The band gap of 10 crystals of three elements is not yet known. One with 1.261 eV, within 0.100 eV, is wanted. They are calculated one at a time with HSE06+D3(BJ) in VASP. The crystal structures used here were relaxed beforehand with PBEsol. For all candidates the mean atomic mass is known in advance.

```
candidate                  mean atomic mass (u)
Sn3PbO8 (Immm)                             57.6
GeSeS (I2_12_12_1)                         61.2
Ga2PN (P-4m2)                              46.1
Li2ZnCl4 (spinel)                          31.6
LaAlO3 (cubic perovskite)                  42.8
Ge2Se3S (C2)                               69.0
Zn4Te3Se (P3m1)                            90.4
MgZnO2 (R-3m)                              30.4
SrCaO2 (P-6m2)                             39.9
B3Sb2As (Imm2)                             58.5
```

In crystals of three elements, mean atomic mass and band gap mostly move in opposite directions, according to earlier results. So a higher mean atomic mass points to a smaller band gap. This guides the choice.

First comes MgZnO2, with a band gap of 4.050 eV. The result is above the target, so a crystal with a higher mean atomic mass comes next. This is B3Sb2As, with 58.5 u. Its result is 1.303 eV. This is the crystal that was sought. The search ends.